Finding the thickness of a film with (10-10) faces that gives GaAs (wurtzite) a chosen band gap

For GaAs (wurtzite), we look for the thickness of a film with (10-10) faces that brings the band gap to 1.66 eV, allowing a tolerance of 0.05 eV. Each run is a GLLB-SC calculation in GPAW. The crystal structures used here had been relaxed beforehand with LDA. For this question, results are available only for 3.4, 6.9, 10.3 and 13.7 Å.

At 3.4 Å, the first calculation yields 2.90 eV. Too high at the first, end-of-range setting. That leaves settings on one side only. The next, 10.3 Å, gives 1.78 eV. We moved in the right direction but did not go far enough. The next run is at 13.7 Å, further on, and gives 1.66 eV. This is within the tolerance, so the search ends here.